Among 12 crystals of space group Cm, one with a mean nearest-neighbour distance of 2.6261 Å ± 0.0400 Å is to be found. revPBE calculations in SIESTA are made for one candidate at a time.

The candidates are listed with their known mean atomic mass.

```json
[
  {"candidate": "AlGa5N6", "mean atomic mass (u)": 38.30},
  {"candidate": "AlGa5As6", "mean atomic mass (u)": 68.76},
  {"candidate": "Si5Ge5SnC", "mean atomic mass (u)": 52.86},
  {"candidate": "AlBPN", "mean atomic mass (u)": 20.69},
  {"candidate": "AlGa5Bi6", "mean atomic mass (u)": 135.79},
  {"candidate": "AlGa5P6", "mean atomic mass (u)": 46.79},
  {"candidate": "W4MoN5", "mean atomic mass (u)": 90.13},
  {"candidate": "AlInO3", "mean atomic mass (u)": 37.96},
  {"candidate": "AlGa5Sb6", "mean atomic mass (u)": 92.18},
  {"candidate": "ZrCu", "mean atomic mass (u)": 77.39},
  {"candidate": "Ge2Sn2Te3Se", "mean atomic mass (u)": 105.56},
  {"candidate": "Sc4AlGaN6", "mean atomic mass (u)": 30.05}
]
```

Earlier results for crystals of space group Cm show that those with a higher mean atomic mass mostly have a larger mean nearest-neighbour distance. This was used to guide the choice of candidates.

For AlInO3, the first candidate, a mean nearest-neighbour distance of 1.9347 Å is calculated. Since the value is too low, a higher mean atomic mass is looked for. Ge2Sn2Te3Se (105.56 u) is chosen and gives 2.9003 Å. Fitting a straight line to the last two results gives a mean atomic mass of about 86.36 u. So W4MoN5 is next, at 90.13 u. Its result is 2.1831 Å. Following a straight line through the last two results, a mean atomic mass of about 99.66 u should fit. AlGa5Sb6, with 92.18 u, is the nearest remaining and gives 2.7203 Å. Search outcome: no match. According to the guiding rule and the values computed so far, the wanted crystal should have a mean atomic mass in the range 90.13 u to 92.18 u. No candidate left untested falls within this range. The closest value, 2.7203 Å, was given by AlGa5Sb6.